Among 13 crystals of space group R3m that contain phosphorus, we seek one whose elastic constant C33 is 145.36 GPa, to within 4.00 GPa. Each candidate is calculated in turn with SevenNet-l3i5+D3(BJ), using SevenNet.

The volume per atom of each candidate is known from earlier calculations and is listed in the following table.

```json
[
  {"candidate": "InBPN", "volume per atom (Å³)": 14.0},
  {"candidate": "Mg2PI", "volume per atom (Å³)": 28.2},
  {"candidate": "InBiPCl", "volume per atom (Å³)": 27.1},
  {"candidate": "Al2In3As3P2", "volume per atom (Å³)": 25.1},
  {"candidate": "Al5AsP4", "volume per atom (Å³)": 20.7},
  {"candidate": "In5AsP4", "volume per atom (Å³)": 26.2},
  {"candidate": "Al5As3P2", "volume per atom (Å³)": 21.6},
  {"candidate": "AlIn3Sb2P2", "volume per atom (Å³)": 28.4},
  {"candidate": "Al3In2P5", "volume per atom (Å³)": 22.1},
  {"candidate": "Mg2PBr", "volume per atom (Å³)": 26.0},
  {"candidate": "Zn2PI", "volume per atom (Å³)": 24.7},
  {"candidate": "Al4In4Sb4As3P", "volume per atom (Å³)": 28.5},
  {"candidate": "Mg2PCl", "volume per atom (Å³)": 23.9}
]
```

Earlier results for crystals of space group R3m that contain phosphorus show that those with a larger volume per atom mostly have a lower elastic constant C33. This guides the choice of the next candidate.

1. The first candidate is Zn2PI. Its elastic constant C33 comes out as 64.00 GPa.
2. The value lies below the target, which points to a crystal with a smaller volume per atom. For Al5AsP4, with 20.7 Å³, the result is 163.86 GPa.
3. The last two results suggest, on a straight line, a volume per atom of about 21.4 Å³. We therefore calculate Al5As3P2, whose volume per atom of 21.6 Å³ is the closest remaining, and obtain 146.23 GPa.

This crystal is therefore the one sought, and the search ends here.